**Dependence of the minimum direct gap of Al4SbAs2P (I-4) on biaxial strain in the (110) plane**

The question addressed here is at which biaxial strain in the (110) plane the minimum direct gap of Al4SbAs2P (I-4) reaches 1.358 eV, within 0.010 eV. It is answered by r2SCAN calculations in VASP. Within the present scheme, calculations are possible exclusively at 0, +0.8, +1.6 and +2.4 %.

At 0 %, the first calculation yields 1.453 eV. The search began at an extreme of the available settings. The value obtained there was too high, which leaves only settings on one side. Of these, +1.6 % is taken next and gives 1.335 eV. The target is enclosed by the runs at 0 % and +1.6 %. A run at +0.8 %, which lies between them, gives 1.402 eV. No available setting meets the tolerance. The neighbouring settings +0.8 % and +1.6 % bracket the target of 1.358 eV, and of these +1.6 % comes closest, with 1.335 eV. Interpolating linearly between them gives an estimate of about +1.33 %.

The runs described above are listed below in the order in which they were performed.

| strain (%) | minimum direct gap (eV) |
|---|---|
| 0 | 1.453 |
| 1.6 | 1.335 |
| 0.8 | 1.402 |